## A crystal of required effective hole mass, sought among crystals that contain oxygen

This entry seeks a crystal with an effective hole mass of 1.612 mₑ, within 0.020 mₑ, among 8 crystals that contain oxygen. Each candidate is calculated in turn with r2SCAN, using VASP.

The table below lists the minimum direct gap for each candidate, taken from earlier calculations.

```
candidate   structure  minimum direct gap (eV)
Si2SnPbO8        Cmmm                    1.597
Mg3ZnSi2O8       R-3m                    4.550
YScB2O6           R-3                    5.168
SnSiO4           Cmmm                    2.983
BaCaScNbO6         R3                    3.728
ScAlIn2O6          R3                    3.226
Na3AgO          Pm-3m                    0.877
ZrHfO4           Cmmm                    4.141
```

The choice is guided by earlier results for crystals that contain oxygen, in which a larger minimum direct gap is mostly accompanied by a larger effective hole mass.

Starting with BaCaScNbO6, one obtains 3.249 mₑ. The value lies above the target, so Na3AgO, whose minimum direct gap of 0.877 eV is smaller, is calculated next, giving 0.332 mₑ. The result falls short of the target. The next candidate is therefore SnSiO4, whose minimum direct gap is larger at 2.983 eV, and it yields 1.371 mₑ. The straight line through the two most recent results meets the target at a minimum direct gap of about 3.471 eV. Nearest of the rest is ScAlIn2O6, at 3.226 eV, with a result of 1.603 mₑ. With the target of 1.612 mₑ met within the tolerance, the search ends here, after four runs, with this crystal.